For V6GaSi (Pm-3), we vary the biaxial strain in the (001) plane and calculate the volume per atom with PBE in GPAW until it meets 13.232 Å³, within 0.030 Å³. The search is limited to the settings -1.5, 0, +1.5 and +3 %.

A first run at 0 % returns 13.432 Å³. The value so far is too high. Since stretching a crystal usually gives it more volume, the search moves to -1.5 %, which gives 13.252 Å³. The result matches the target of 13.232 Å³ within the tolerance, and the search stops after two runs.